### Screening films with (001) faces that contain oxygen for a chosen electron affinity

Of 13 films with (001) faces that contain oxygen, one was sought with an electron affinity of 2.3 eV, within 0.1 eV. The electron affinity was calculated candidate by candidate, using PBE in SIESTA 5.4.2. Earlier calculations had given the band gap for every candidate. These values are listed below.

| candidate | crystal structure | film | band gap (eV) |
|---|---|---|---|
| SrMgO2(001) | Pnma | 11.4 Å | 2.8 |
| BaAgO2(001) | – | 9 Å, Ba at the surface | 0.7 |
| ScInO3(001) | C2/m | 13.1 Å | 2.4 |
| HfSiO4(001) | P2_1/c | 10.0 Å | 3.4 |
| Ge2Sn3O10(001) | – | 8 Å, Ge at the surface | 0.3 |
| Al2O3(001) | C2/m | 11.0 Å | 2.7 |
| HfTiO4(001) | P2/c | 10.2 Å | 2.2 |
| Hf5S2O8(001) | – | 13 Å, S at the surface | 2.6 |
| BaWO4(001) | I4_1/a | 12.9 Å | 4.4 |
| MgO(001) | rock salt | 12.7 Å | 3.8 |
| MgTa2O6(001) | P4_2/mnm | 9.3 Å | 2.6 |
| ZrHfO4(001) | P2_1 | 5.3 Å | 3.3 |
| TiO2(001) | P4_2/mnm | 8.9 Å | 2.4 |

Among films with (001) faces that contain oxygen, a larger band gap had mostly gone with a smaller electron affinity in earlier results. The search was steered by this.

A first calculation on HfTiO4(001) gave an electron affinity of 3.7 eV. Above target, so the search went to ZrHfO4(001), whose band gap of 3.3 eV is larger. Result: 1.2 eV. Linear estimate from the last two results: target at a band gap of about 2.8 eV. Closest remaining candidate was SrMgO2(001) (2.8 eV). Result: 2.4 eV. That matched the target of 2.3 eV within the tolerance, and the search among crystals stopped here.